The target is a maximum zone-centre phonon frequency without LO shift of 816 cm⁻¹, with a tolerance of 20 cm⁻¹. We compute candidates from 12 crystals that contain tellurium one after the other, using r2SCAN in the unnamed code.

We take the mean nearest-neighbour distance of each candidate from earlier calculations and collect it in the table below.

| candidate | structure | mean nearest-neighbour distance (Å) |
|---|---|---|
| Al4CdAs4Te | R3m | 2.499 |
| In2CuAgTe4 | I-4 | 2.674 |
| Ge2Sb2Te4Se | Cm | 2.758 |
| SnPb3TeSe3 | Cm | 2.939 |
| Mg5CdTe6 | P31m | 2.801 |
| Zn2Cd3Te5 | R3m | 2.734 |
| Zn2Cd2Te3Se | C2 | 2.594 |
| Mn2GaAgTe4 | I-42m | 2.686 |
| TeO2 | P2_12_12_1 | 1.875 |
| La4TeSO4 | Cmmm | 2.596 |
| ZnCu2GeTe2Se2 | P1 | 2.455 |
| Cu2HgPbTe4 | I-42m | 2.658 |

Among crystals that contain tellurium, a larger mean nearest-neighbour distance has mostly gone together with a lower maximum zone-centre phonon frequency without LO shift in earlier results, and the search makes use of this.

The first candidate is Mn2GaAgTe4, and its maximum zone-centre phonon frequency without LO shift comes out as 197 cm⁻¹. This is too low, so we take a crystal with a smaller mean nearest-neighbour distance next: TeO2, whose mean nearest-neighbour distance is 1.875 Å. It gives 812 cm⁻¹. This crystal is the one the search looks for, and the search ends after two runs.